This section finds the share of Ni replaced by Pt that gives Ni (hcp) a lattice parameter c of 4.116 Å, within 0.002 Å. All runs used PET-OMat-S as implemented in UPET 0.3.1. Only 0, 2.78, 4.17 and 6.25 % are available as settings for the runs.

The first run, at 0 %, gives 4.073 Å. The first run, at one end of the range of settings, gave a value below the target. All remaining settings lay on one side of it. We therefore ran 2.78 % next, which gave 4.091 Å. From a straight line through the last two results, the target lies at about 6.6 %. At 6.25 %, the closest setting, the value is 4.115 Å. The result is close enough to 4.116 Å, so no further runs were needed.